Selecting one of the crystals with the spinel structure by its minimum direct gap

Calculations with PBE in CP2K 2026.2 are run on 13 crystals with the spinel structure, one after the other, until one has a minimum direct gap of 0.60 eV within 0.10 eV.

The mean atomic mass of each candidate is already known. It is listed below.

```json
[
  {"candidate": "Y2ZnSe4", "mean atomic mass (u)": 79.9},
  {"candidate": "MgAl2S4", "mean atomic mass (u)": 29.5},
  {"candidate": "CaY2Se4", "mean atomic mass (u)": 76.3},
  {"candidate": "ZnAl2O4", "mean atomic mass (u)": 26.2},
  {"candidate": "Zn2SnO4", "mean atomic mass (u)": 44.8},
  {"candidate": "Lu2CdSe4", "mean atomic mass (u)": 111.2},
  {"candidate": "MnRh2O4", "mean atomic mass (u)": 46.4},
  {"candidate": "MgGa2O4", "mean atomic mass (u)": 32.5},
  {"candidate": "ZnRh2O4", "mean atomic mass (u)": 47.9},
  {"candidate": "Sc2CdO4", "mean atomic mass (u)": 38.0},
  {"candidate": "ZnGa2O4", "mean atomic mass (u)": 38.4},
  {"candidate": "ZnIn2O4", "mean atomic mass (u)": 51.3},
  {"candidate": "Sc2ZnO4", "mean atomic mass (u)": 31.3}
]
```

Earlier data on crystals with the spinel structure show a trend. A higher mean atomic mass mostly comes with a smaller minimum direct gap.

ZnGa2O4 is calculated first. The minimum direct gap is 2.45 eV. This is too high. A crystal with a higher mean atomic mass is next: CaY2Se4, with 76.3 u. It gives 2.17 eV. Too high. Next is Lu2CdSe4, whose mean atomic mass is higher at 111.2 u. The result is 0.63 eV. That is within the tolerance, so this crystal is the one sought. The search took three runs.